The question was at which uniaxial strain along x the energy above the undeformed crystal of TiO2 (anatase) would reach 3.9 meV/atom, within 0.6 meV/atom. Calculations with PBEsol in the unnamed code were used to answer it. Only the settings -3, -2.4, -1.8, -1.2 and −0.6 % were open to calculation.

The first run, at −1.2 %, gave 1.9 meV/atom.

So far the result had been too low. It is known that the energy rises as the crystal is deformed further. The search therefore moved to −2.4 %, and this gave 7.7 meV/atom.

The runs at −2.4 % and −1.2 % enclosed the target. The next setting, −1.8 %, was taken from between them and gave 4.3 meV/atom.

The result was therefore close enough to the target of 3.9 meV/atom, and no further runs were made.